The question is at which strain along [11-20] under uniaxial stress the uniaxial stress of NiO (R-3m) reaches 5.3 GPa, within 0.6 GPa. Calculations with rigid-ion Morse in LAMMPS 22 Jul 2025 answer it. No settings other than -2, -1, +1 and +2 % were accessible to the calculations.

The first run, at +1 %, gives 2.8 GPa.
The result is too low, and because more stretching needs more tensile stress, the search moves to +2 %, where the value is 5.5 GPa.
This lies within the tolerance, and the search ends after two runs.